## Selecting from crystals that contain chlorine by their minimum direct gap

Among 12 crystals that contain chlorine, which one reaches a minimum direct gap of 5.15 eV within 0.20 eV? The minimum direct gap is calculated for a single candidate at a time, using WC in Elk. We took the crystal structures as relaxed beforehand with PBE.

For every candidate we already know the mean atomic mass, given in the following table.

| candidate | mean atomic mass (u) |
|---|---|
| LiCl (CsCl type) | 21 |
| CsSnI2Cl (Pmmm) | 108 |
| LiCl (zinc blende) | 21 |
| Sr2NCl (R-3m) | 56 |
| LiAgCl2 (Pmn2_1) | 46 |
| LiCl (wurtzite) | 21 |
| Cs2InAgCl6 (Fm-3m) | 70 |
| Na4BrCl3 (I4/mmm) | 35 |
| BaBrCl (P4/nmm) | 84 |
| BaCl2 (fluorite) | 69 |
| AgCl (rock salt) | 72 |
| CsLiBrCl (R3m) | 64 |

Within crystals that contain chlorine, earlier results show the mean atomic masses and minimum direct gaps mostly moving in opposite directions, with a higher mean atomic mass usually meaning a smaller minimum direct gap. This is what guides our choice. Starting with Na4BrCl3, we get 4.59 eV. Since this falls short, the next candidate should have a lower mean atomic mass. We take LiCl (CsCl type), with 21 u, and get 5.07 eV. Its value matches the target of 5.15 eV within the tolerance, so this is the crystal the search was meant to find.